### Biaxial strain in the (100) plane as a control parameter for the strain normal to the plane of AlNi2Sb (P4mm)

Calculations with PBE in VASP 6.6.1 are used to locate the biaxial strain in the (100) plane at which AlNi2Sb (P4mm) has a strain normal to the plane of -2.2 %, within 0.5 %. Calculations are available only at -3, -1.5, +1.5 and +3 %.

The search starts at -3 %, where the result is 4.7 %. So far the value is too high. It is known that a crystal that is stretched in a plane usually gets thinner across it. The next run accordingly used -1.5 % and obtained 2.5 %. From a linear estimate through the last two points, the target lies at about +1.7 %. The next run therefore uses +1.5 % and gives -2.5 %. This lies within the tolerance, and the search ends after three runs.